Here is how I searched the 10 crystals that contain fluorine for one with a minimum direct gap of 3.534 eV, to within 0.100 eV. Each minimum direct gap was calculated separately with AM05 in VASP 6.6.1. The crystal structures themselves had been relaxed beforehand with PBEsol.

For every candidate the mean atomic mass was already available, as the table below shows.

| candidate | structure | mean atomic mass (u) |
|---|---|---|
| GaF3 | R-3c | 31.7 |
| K3GaF6 | Fm-3m | 30.1 |
| PbClF | P4/nmm | 87.2 |
| Rb4TaGaF12 | P-3m1 | 45.6 |
| PbBrF | P4/nmm | 102.0 |
| Zr3PbO4F6 | Fm-3m | 47.1 |
| BaClF | P4/nmm | 63.9 |
| Rb4VGaF12 | P-3m1 | 38.4 |
| CaClF | P4/nmm | 31.5 |
| K3ScF6 | Fm-3m | 27.6 |

Earlier results for crystals that contain fluorine show that those with a higher mean atomic mass mostly have a smaller minimum direct gap, and I used this to guide the choice.

For CaClF, the first one I calculated, the result was 5.588 eV. This was too high, which called for a higher mean atomic mass. I chose Zr3PbO4F6 at 47.1 u, and the result was 3.483 eV. That makes this crystal the one being looked for, and the search stops here.